For Bi4Te4SeS (C2/m), the pressure is varied until the density comes within 0.06 g/cm³ of 8.26 g/cm³, with each setting calculated in UPET at the PET-MAD-S 1.6+D3(BJ) level. The available settings are limited to 0, 2, 4, 6 and 8 GPa, and no runs are possible at other values.

A first calculation at 0 GPa yields 7.57 g/cm³. The value obtained so far is too low. Since pressure raises the density, the next run is made with 2 GPa, which gives 7.97 g/cm³. A linear estimate places the target at about 3.5 GPa. Since 4 GPa is the nearest setting available, the next run is made there, with a result of 8.29 g/cm³. The target is thereby met within the tolerance, so no further runs are made.